Using r2SCAN in VASP, we look for the biaxial strain in the (001) plane at which CdGe2SnO7 (C2) has a density of 5.777 g/cm³, give or take 0.007 g/cm³. The workflow supports runs at -2.4, -1.6, -0.8 and 0 % and at no other settings.

Our first run is at 0 % and gives 5.688 g/cm³.
With the value too low at this point, the physics helps: stretching a crystal usually lowers its density. Following that, the next setting is -1.6 %, which gave 5.778 g/cm³.
This meets the target of 5.777 g/cm³ within the tolerance, so no further runs are needed.